A crystal with a chosen density among crystals of space group Cccm

We look for a crystal among 9 crystals of space group Cccm with a density of 2.28 g/cm³. A result within 0.10 g/cm³ counts. Each candidate is calculated on its own with PBE in the unnamed code.

For each candidate, the mean atomic mass is known in advance. The values are listed here.

| candidate | mean atomic mass (u) |
|---|---|
| RbH2 | 29.2 |
| SnTe | 123.2 |
| P | 31.0 |
| B | 10.8 |
| Si2Sb | 59.3 |
| AlFe | 41.4 |
| CuO | 39.8 |
| TaH | 91.0 |
| Ge | 72.6 |

For crystals of space group Cccm, earlier results show that the mean atomic mass and the density mostly rise together. So a higher mean atomic mass points to a higher density. I chose candidates with this in mind. We start with SnTe. The result is 4.82 g/cm³. The value is too high, so the next crystal needs a lower mean atomic mass. We try TaH (91.0 u) and get 14.60 g/cm³. The result for TaH moved away from the target. This goes against the rule of thumb. So mean atomic mass is not all that counts. We continue the search. Since the result is too high, we look for a lower mean atomic mass. B has 10.8 u. Its result is 2.27 g/cm³. The target is met by B, at 2.27 g/cm³. In total we made three runs.